### Pressure and the density of GaInO3 (P6_3/mmc)

For GaInO3 (P6_3/mmc), the aim is a density of 6.65 g/cm³ within 0.01 g/cm³, reached by varying the pressure. The runs use PET-OMat-S in UPET. Calculations are available only at the settings 0, 1.5, 3 and 6 GPa.

The first run, at 0 GPa, gives 6.43 g/cm³. It is known that pressure raises the density. As the result so far is too low, the search moves to 3 GPa, where the value is 6.54 g/cm³. Following a straight line through the two latest results leads to about 6.0 GPa. The nearest setting, 6 GPa, produces 6.65 g/cm³. The target of 6.65 g/cm³ is thereby met within the tolerance, and the search ends after three runs.